## A crystal with a given longitudinal speed of sound among crystals that contain palladium

The task is to find, among 10 crystals that contain palladium, a crystal whose longitudinal speed of sound is 4.62 km/s within 0.03 km/s. Each candidate is calculated in turn with EAM, using LAMMPS. Table: volume per atom for each candidate, taken from earlier calculations.

```
candidate,structure,volume per atom (Å³)
Ni2Pd,P-6m2,12.54
NiPdPt2,Pmmm,13.82
Co2PdPt,Cmmm,12.95
FePdPt2,P4/mmm,13.86
PdPt3,R-3m,14.91
Fe3Co2Pd,P-3m1,11.95
NiPd,Pmmn,13.15
FeCo2Pd2,C2/m,12.84
Pd5Pt3,I4/mmm,14.67
AuPd3,Cu3Au type,15.27
```

Earlier results hold a useful trend for crystals that contain palladium. Their longitudinal speeds of sound mostly fall as their volumes per atom rise, so a larger volume per atom points to a lower longitudinal speed of sound, and this guides the choice.

We start with PdPt3 and obtain 4.31 km/s. This is too low, so the next candidate has a smaller volume per atom: FePdPt2, at 13.86 Å³. It gives 4.66 km/s. The value exceeds the target. A crystal with a larger volume per atom is next, Pd5Pt3 with 14.67 Å³, and it gives 4.64 km/s. That meets the tolerance. The search ends here after three runs.